The question for Mn2Fe3Ni5 (P2/m) is which biaxial strain in the (001) plane gives a volume per atom of 11.21 Å³ within 0.04 Å³. Runs with PBE in VASP settle it. Runs are possible only at -3, -1.5, 0, +1.5 and +3 %, so the answer is limited to these settings.

A first run at 0 % yields 11.71 Å³. Setting -3 % is tried next and gives 11.21 Å³. The choice follows from the last result being too high, since stretching a crystal usually gives it more volume. The result is close enough to 11.21 Å³, and no further runs are needed.